The task is to find which of 13 crystals of three elements has an effective hole mass of 2.32 mₑ, within 0.06 mₑ. The effective hole mass is calculated for one candidate at a time with optB88-vdW in SIESTA. A prior relaxation with PBE provided the crystal structures for these calculations.

Earlier calculations give the band gap of each candidate, listed below.

```
candidate	band gap (eV)
LiGaS2 (R3m)	0.6
Sc4In3N7 (C2/m)	1.4
Ta3Al3N8 (R-3m)	1.3
AlIn5P6 (Pm)	0.8
ZnCd4Te5 (Imm2)	0.6
HfSiC2 (P3m1)	0.9
HfSiO4 (I4_1/amd)	5.1
GaAlP2 (P3m1)	1.6
LuScO3 (P-3m1)	3.5
CuAgBr2 (P3m1)	0.7
Ti3Bi4O12 (C2/m)	1.7
Sc4InN5 (C2/m)	0.8
ZnSiN2 (R3m)	0.8
```

In crystals of three elements, the effective hole mass is mostly larger when the band gap is larger, as earlier results show. The search uses this trend to pick candidates.

First calculated is ZnSiN2. Its effective hole mass comes out as 0.58 mₑ. Since the value is below the target, a crystal with a larger band gap is chosen next. This is HfSiO4, at 5.1 eV, and it gives 2.32 mₑ. That is within the tolerance, which ends the search with this crystal.